Among 13 crystals of space group P3m1 that contain oxygen, we seek one with a transverse speed of sound of 1.9 km/s ± 0.1 km/s, computing candidates in turn with CHGNet 0.3.0 using the chgnet package. Already known for all candidates is the mean atomic mass, shown below.

```
candidate   mean atomic mass (u)
Cd5CoO6                    59.75
ZrHfGeO6                   48.70
Mg5CoO6                    23.04
MgCoO2                     28.81
MgCd2O3                    49.52
FeCuSO                     41.86
Cs2KScV2O8                 41.41
MgCdCo4O6                  39.04
MgCuO2                     29.96
MgZn2O3                    33.84
CsYWMoO8                   52.47
MgZn4CdO6                  41.19
MgCo2O3                    31.69
```

Earlier results show that crystals of space group P3m1 that contain oxygen with a higher mean atomic mass mostly have a lower transverse speed of sound. The selection follows this trend. For MgZn2O3, the first candidate, the transverse speed of sound is 2.6 km/s. This is too high, so a crystal with a higher mean atomic mass follows: ZrHfGeO6 (48.70 u), giving 3.0 km/s. The step to ZrHfGeO6 went the wrong way, showing that the mean atomic mass is not all that counts. We continue. Since the value lies above the target, we turn to Cd5CoO6, whose mean atomic mass is higher at 59.75 u. It gives 1.9 km/s. This crystal fulfils the requirement, and the search is complete after three runs.